Using SCAN in VASP 6.6.1, we calculate the effective electron mass of 12 crystals that contain cadmium one at a time until one comes to 0.10 mₑ, within 0.01 mₑ.

Before starting, we gather the band gaps of the candidates from earlier calculations, as shown in the table below.

```
candidate	structure	band gap (eV)
Al2CdS4	I-4	3.364
NaCdCuTe2	P-4m2	0.556
CsCdBr3	cubic perovskite	1.327
MgCdGe2As4	I-4	0.580
Cd4TeSe2S	Pm	0.612
MgCd3O4	Amm2	0.657
MgCd2Te3	Imm2	1.608
KCdHCO3	P-6m2	1.889
Mg2BeCd2HgS6	Pm	2.030
Sc2CdS4	spinel	1.338
Cd4Te3Se	P3m1	0.671
Mg2BeCd2HgTe6	Pm	1.364
```

Within crystals that contain cadmium, earlier results show the band gaps and effective electron masses mostly rising together, with a larger band gap usually meaning a larger effective electron mass. This is what guides our choice.

1. MgCd3O4 goes first, with an effective electron mass of 0.17 mₑ.
2. The result is above the target, so we pick a crystal with a smaller band gap. NaCdCuTe2, at 0.556 eV, gives 0.08 mₑ.
3. Since this falls short, the next candidate should have a larger band gap. We take Cd4TeSe2S, with 0.612 eV, and get 0.09 mₑ.

The value agrees with the target within the tolerance, and the search is complete after three runs.